The question is simple: for which thickness of a film with (001) faces does the band gap of TiO2 (Pnma) come to 3.019 eV, within a margin of 0.003 eV? Calculations with r2SCAN in VASP 6.6.1 supply the answer. The choice is limited, as the calculations can be carried out only at 4.5, 9, 13.6 and 18.1 Å.

The opening run is made at 4.5 Å and returns 2.561 eV. The search began at an extreme setting, and the result came out too low. That leaves settings on one side only. Trying 13.6 Å next gives 3.019 eV. That settles it: 13.6 Å gives 3.019 eV, close enough to 3.019 eV, after two runs.